I had 11 crystals of space group P3m1 that contain nitrogen and wanted one with an elastic constant C12 of 71.8 GPa, give or take 5.0 GPa. Using PET-OMat-S in UPET 0.3.1, I calculated the elastic constant C12 for one candidate after another. Here is the volume per atom of each candidate, as found in earlier calculations.

```
candidate     volume per atom (Å³)
TaMo2CN2                      10.6
Cr2W2PN3                      10.3
Ga3AsPN                       18.6
AlGa4B3As4N4                  14.1
HfCrCN                        10.2
AlGaIn6N8                     14.7
GaIn2AsN2                     18.3
Ti2NbCN2                      10.3
Sc2AsN                        20.3
B3P2N                          9.8
ZrMo2CN2                      10.9
```

In earlier results for crystals of space group P3m1 that contain nitrogen, a larger volume per atom is mostly paired with a lower elastic constant C12. I used that pattern to decide which candidate to try.

I began with Cr2W2PN3 and got 99.1 GPa. The value is too high, so the next candidate has a larger volume per atom: ZrMo2CN2, at 10.9 Å³, giving 183.1 GPa. The rule of thumb failed for ZrMo2CN2, whose result moved away from the target. So the volume per atom is only part of the picture, and I continued. Since the value is too high, I chose Sc2AsN, with a volume per atom of 20.3 Å³, which is larger. The result is 71.4 GPa. This is the crystal I was looking for, and the search ends after three runs.